**Finding the pressure that gives BaO (NiAs type) a chosen minimum direct gap**

Task: find the pressure that gives BaO (NiAs type) a minimum direct gap of 2.87 eV, within 0.01 eV. The answer comes from r2SCAN calculations done in VASP. The available settings are 0, 4, 8, 12 and 16 GPa, and no others can be run.

The first setting is 4 GPa, and it gives 2.90 eV. Too high so far. To learn the direction, a second run is made at 8 GPa, giving 2.87 eV. That meets the target within the tolerance, so the search finishes with two runs.